InAgO2 (R-3m): vary biaxial strain in the (10-10) plane until the density is 7.293 g/cm³ (tolerance 0.010 g/cm³). Calculated with PET-OMAD-S using UPET 0.3.1. Runs are available only at -3.6, -2.4, -1.2 and 0 %.

At -3.6 %: 7.479 g/cm³.

The result is too high, and stretching a crystal usually lowers its density. That points to -2.4 %, which was run next and gives 7.386 g/cm³.

A line through the last two results gives about -1.2 %. Nearest setting is -1.2 %, result 7.295 g/cm³.

That meets the tolerance. No further runs needed.